# Finding a target Young's modulus among crystals that contain lutetium

Which of these 14 crystals that contain lutetium has a Young's modulus of 144.07 GPa, within 6.00 GPa? To find out, we calculate the Young's modulus candidate by candidate, with SevenNet-l3i5 in SevenNet. For reference, we list the mean nearest-neighbour distance of each candidate. These values come from earlier calculations.

```
candidate    structure  mean nearest-neighbour distance (Å)
LuNbO4            Cmmm                               2.0399
LaLuYScO6           R3                               2.1852
LaLuNb2O8           C2                               1.9832
LuSc2AlO6           R3                               2.0015
Cs2LiLuCl6        R-3m                               2.8143
LuScAl2O6        P-3m1                               1.9314
LuYBi2O6          P3m1                               2.3154
Lu2AlGaO6           Cm                               1.9361
LuS          rock salt                               2.6912
LuYCu2         Heusler                               2.9729
CsLuSeS           P2/m                               2.9566
Lu2Zn4CoPb4       Pmm2                               2.8660
LuGa3O6             R3                               1.9741
LuY2ScO6         P-6m2                               2.1513
```

In earlier results for crystals that contain lutetium, crystals whose mean nearest-neighbour distance is larger mostly have a Young's modulus that is lower. This gives us a reasonable order in which to try the candidates. We begin with Cs2LiLuCl6, which gives 19.83 GPa. The result is below the target. We therefore choose a candidate with a smaller mean nearest-neighbour distance, namely LuNbO4 at 2.0399 Å, and obtain 201.28 GPa. From a linear estimate based on the last two runs, the target should lie at a mean nearest-neighbour distance near 2.2841 Å. The closest candidate left is LuYBi2O6, with 2.3154 Å. Its result is 91.19 GPa. The last two results give a linear estimate. The target should lie at a mean nearest-neighbour distance of about 2.1831 Å. Among those left, LaLuYScO6 is closest at 2.1852 Å. It yields 144.45 GPa. This crystal is the one we were looking for, so the search ends here.